The aim is to identify, among 11 crystals of the CsCl type, one with a lattice parameter a of 3.134 Å within 0.010 Å, and to this end the candidates are calculated one at a time with AM05 in VASP.

Already known for each candidate is the mean atomic mass, which the following table lists.

```
candidate  mean atomic mass (u)
AuPd                        152
AlIr                        110
AlCo                         43
AlRh                         65
GaNi                         64
HfOs                        184
YMg                          57
TiFe                         52
CoPd                         83
CuRu                         82
TiPt                        121
```

Previous results for crystals of the CsCl type suggest a common trend: where the mean atomic mass is higher, the lattice parameter a is mostly larger as well, and the search draws on this.

The first crystal calculated is HfOs, which gives 3.215 Å. Since this is too high, a crystal with a lower mean atomic mass is taken next: AuPd, with a mean atomic mass of 152 u, which gives 3.156 Å. Because the value exceeds the target, TiPt is tried next, since its mean atomic mass of 121 u is lower. It returns 3.135 Å. This is accordingly the crystal that the search set out to find.